## Effect of pressure on the effective hole mass of MgCN2 (R-3m), with a target value in view

I search for the pressure that brings the effective hole mass of MgCN2 (R-3m) to 1.106 mₑ ± 0.006 mₑ, calculating with r2SCAN in GPAW. Runs are available at 0, 4, 8, 12 and 16 GPa and at no other settings.

Starting at 0 GPa, I get 1.171 mₑ. My first run used the setting at one end of the range, and its result came out too high. That leaves only settings on one side, so I ran 4 GPa next, which gives 1.139 mₑ. From a straight line through the last two points, the target lies at roughly 8.1 GPa. I use 8 GPa and get 1.103 mₑ. This run, at 8 GPa with 1.103 mₑ, meets the target. I stop here after three runs.